# Setting the volume per atom of CdTe (zinc blende) by adjusting the pressure

The aim of this search is to find the pressure at which the volume per atom of CdTe (zinc blende) reaches 32.5 Å³, within 0.1 Å³. The question is answered with LDA calculations in SIESTA 5.4.2. For this question, the available settings are 0, 1, 2 and 4 GPa. Runs at any setting in between cannot be made.

Starting at 2 GPa, the calculation returns 31.9 Å³. Pressure lowers the volume per atom, as is known from physics. With the current value too low, this fixes the side on which the next setting lies, and 1 GPa was therefore run. Its result was 32.5 Å³. The value now agrees with the target of 32.5 Å³ within the tolerance, and the search is complete after two runs.